Reaching a chosen electron affinity in Sn (diamond) by adjusting thickness of a hydrogen-capped film with (110) faces

The question here concerns Sn (diamond): what thickness of a hydrogen-capped film with (110) faces brings its electron affinity to 3.94 eV, give or take 0.03 eV? Calculations with PBEsol, carried out in GPAW, provide the answer. Runs can be made at 4.6, 6.9, 9.2 and 11.5 Å, but not at values in between or beyond these.

At 6.9 Å, the initial run gives a value of 3.81 eV.

The result is too low, but a single run leaves the direction open. A second calculation at 9.2 Å gives 3.93 eV.

This meets the target of 3.94 eV within the tolerance, and so the search is finished.